Target for AlSb (zinc blende): a volume per atom of 30.423 Å³, within 0.020 Å³. I change the biaxial strain in the (001) plane and calculate each setting with PBE+SOC in VASP 6.6.1. The settings open to me are 0, +0.5, +1 and +1.5 %, and nothing else.

First setting tried: 0 %. Result: 30.277 Å³. So far the result is too low. I know that stretching a crystal usually gives it more volume, so the next setting to try was +1 %. It gave 30.594 Å³. The linear estimate from the last two runs is about +0.46 %. I used +0.5 %, the closest setting, and got 30.436 Å³. That matches 30.423 Å³ within tolerance. Done.